The question is which of 14 crystals that contain indium has a maximum zone-centre phonon frequency without LO shift of 586 cm⁻¹, within 30 cm⁻¹. The maximum zone-centre phonon frequency without LO shift is calculated with LDA in Quantum ESPRESSO 7.5, one candidate at a time. Earlier calculations give the volume per atom of every candidate, listed below.

```
candidate    structure  volume per atom (Å³)
In3BN4            P3m1                  12.7
InN           wurtzite                  15.0
InBN2            P-4m2                   9.6
In3As2P          I-4m2                  26.5
YScInN3           Imm2                  12.4
YInAu2         Heusler                  19.7
InAs       zinc blende                  27.4
LiInO           P4/mmm                  12.6
ScInN2          P4/mmm                  11.6
Sc2AlInN4         P2/m                  10.6
GaInN2            P3m1                  13.0
Al2InSb3         I-4m2                  30.0
In2O3             R-3c                  12.3
In3AsP2          I-4m2                  25.5
```

Among crystals that contain indium, a larger volume per atom mostly goes with a lower maximum zone-centre phonon frequency without LO shift, at least in earlier results. That is a useful guide here.

The first candidate is In3As2P, and its maximum zone-centre phonon frequency without LO shift comes out as 305 cm⁻¹. That is too low, so a crystal with a smaller volume per atom comes next: YInAu2, whose volume per atom is 19.7 Å³. It gives 158 cm⁻¹. Against expectation, YInAu2 lands further from the target, which shows that volume per atom isn't the only factor. With the last result too low, InBN2 follows (volume per atom 9.6 Å³, which is smaller), and it gives 898 cm⁻¹. A straight line through the last two results puts the target at a volume per atom of about 13.9 Å³. Of those left, GaInN2 comes nearest (13.0 Å³), and it gives 670 cm⁻¹. The last two results, joined by a straight line, reach the target at a volume per atom of about 14.3 Å³. So next is InN, with 15.0 Å³, giving 579 cm⁻¹. This one is within tolerance: InN at 579 cm⁻¹. That makes five runs in all.